The task is to find, among 10 crystals that contain gallium, a crystal whose effective electron mass is 0.302 mₑ within 0.009 mₑ. The calculations use SCAN in VASP. They are done one candidate at a time. Previous calculations already give one property for each candidate. That property is the minimum direct gap. The table shows it.

| candidate | structure | minimum direct gap (eV) |
|---|---|---|
| Sc3Al3Ga2N8 | Pm | 3.272 |
| YGa3InN5 | Imm2 | 1.218 |
| GaAl3N4 | Cm | 4.095 |
| Ga3InN4 | Pm | 1.268 |
| AlGaInP3 | P3m1 | 1.454 |
| AlGaInAs3 | P3m1 | 0.396 |
| Ga2BSbAs2 | P3m1 | 0.912 |
| GaB3P4 | P-43m | 0.715 |
| KGaF4 | I-4m2 | 6.091 |
| Ga2CdS4 | I-4 | 2.685 |

Among crystals that contain gallium, a larger minimum direct gap mostly goes with a larger effective electron mass. Earlier results show this. It guides which candidate to try next. First candidate: Ga3InN4, with an effective electron mass of 0.132 mₑ. We are below the target. We pick a crystal with a larger minimum direct gap. That is Sc3Al3Ga2N8, with 3.272 eV, and it gives 0.306 mₑ. That crystal meets the target of 0.302 mₑ. The search ends after two runs.